## A search over strain along [100] under uniaxial stress for a chosen transverse strain of Sr2HfTiO6 (P4/mmm)

The aim was to find the strain along [100] under uniaxial stress at which the transverse strain of Sr2HfTiO6 (P4/mmm) reached 0.178 %, within 0.030 %. This was done with r2SCAN calculations in VASP 6.6.1. Runs were possible at -1, -0.5, +0.5 and +1 % and at no intermediate or further settings.

The search began at −1 %, which gave 0.255 %.

The result up to this point had been too high. As a crystal that is stretched in one direction usually shrinks across it, −0.5 % lay on the side that should correct this, and it gave 0.126 %. The target of 0.178 % lay between the results for −1 % and −0.5 %, which were neighbouring settings, but neither result was within the tolerance. The closer of the two was −0.5 %, with 0.126 %. A straight line between the two results reached the target at about −0.70 %.